**Setting the Fermi velocity of AlRu (CsCl type) by adjustment of biaxial strain in the (001) plane**

At which biaxial strain in the (001) plane does the Fermi velocity of AlRu (CsCl type) come to 5.83 ×10⁵ m/s, within 0.01 ×10⁵ m/s? Calculations with PBEsol, performed in VASP 6.6.1, are used to answer this. Calculations are available only at the following settings: -2.4, -1.2, 0, +1.2 and +2.4 %.

A first calculation at 0 % yields 5.70 ×10⁵ m/s. The result lies below the target. To establish the direction, a second run is carried out at −1.2 %, which yields 5.77 ×10⁵ m/s. A straight line through the last two runs reaches the target at about −2.2 %. The nearest available setting is −2.4 %, which gives 5.83 ×10⁵ m/s. The result is close enough to the target, and the search stops after three runs.